Tuning the product of resistivity and mean free path of CuPt (R-3m) by biaxial strain in the (0001) plane

The question for CuPt (R-3m) is which biaxial strain in the (0001) plane puts its product of resistivity and mean free path at 8.42 ×10⁻¹⁶ Ω m², allowing 0.02 ×10⁻¹⁶ Ω m² either way. We find out with PBEsol calculations in the unnamed plane-wave code. Only the settings 0, +1, +2 and +3 % were available for the calculations.

The first run, at 0 %, gives 8.25 ×10⁻¹⁶ Ω m².

Our first run used the outermost setting there is, and the value it gave is too low. That leaves just one side to explore, so we move on to +1 %, which yields 8.43 ×10⁻¹⁶ Ω m².

That is close enough to the target of 8.42 ×10⁻¹⁶ Ω m², and the search stops after two runs.

To hit 8.42 ×10⁻¹⁶ Ω m² exactly, interpolation between the runs suggests about +0.94 %.